At what pressure does the mean nearest-neighbour distance of CaZnTeSe (R3m) reach 2.7690 Å, within 0.0040 Å? Calculations with PBEsol in VASP answer this. The available settings are 0, 1.5, 3 and 6 GPa. No others can be computed.

A first calculation at 0 GPa gives 2.8113 Å. The value so far is too high. Since pressure usually brings the atoms closer together, the next setting is 1.5 GPa. It gives 2.7920 Å. A straight line through the last two results points to 3.3 GPa. The nearest setting we can use is 3 GPa. It gives 2.7698 Å. The target is 2.7690 Å, and this result lies within the tolerance. We stop here.